Which of 12 crystals of three elements has a formation energy of −3.32 eV/atom, within 0.10 eV/atom? Formation energy is calculated for one candidate at a time with r2SCAN in VASP.

Earlier calculations give the following mean nearest-neighbour distance for each candidate.

| candidate | structure | mean nearest-neighbour distance (Å) |
|---|---|---|
| LaVO4 | I4_1/amd | 1.8414 |
| ZrGeO4 | P2_1/c | 1.9212 |
| GaB4N5 | R3m | 1.5690 |
| HfCdO3 | R-3 | 2.0782 |
| NiCu2Sn | Heusler | 2.6003 |
| LiNi6P4 | P-6m2 | 2.2628 |
| LiSiPb | P6_3/mmc | 2.9003 |
| Zn2SeS | P-6m2 | 2.5897 |
| SrCd2Sb2 | P-3m1 | 2.9936 |
| SiSn3C4 | P-43m | 2.0220 |
| MgZn7O8 | Cm | 1.9701 |
| Zr3VN4 | Pm-3m | 2.2632 |

Earlier results for crystals of three elements show that those with a larger mean nearest-neighbour distance mostly have a higher formation energy. This guides the choice of candidates.

1. LiSiPb is calculated first. Result: 0.13 eV/atom.
2. Too high. Next candidate with a smaller mean nearest-neighbour distance: LaVO4 (1.8414 Å), result −3.33 eV/atom.

Search complete: this crystal meets −3.32 eV/atom.